This entry records a search for the biaxial strain in the (100) plane that brings the band gap of ZnH2SO5 (P-1) to 6.838 eV, with a tolerance of 0.010 eV. Each run uses HSE06@PBE in GPAW. The crystal structures were relaxed beforehand with r2SCAN. Results can only be obtained for -3.6, -2.4, -1.2 and 0 %.

The first run, at 0 %, gives 6.552 eV. With the first result too low at an end of the range, only one side of the settings was left to try. Setting -1.2 % came next and yielded 6.661 eV. A linear estimate from the last two runs puts the target at roughly -3.1 %. The closest setting available is -3.6 %, and it gives 6.838 eV. That is close enough to the target of 6.838 eV, and the search stops after three runs.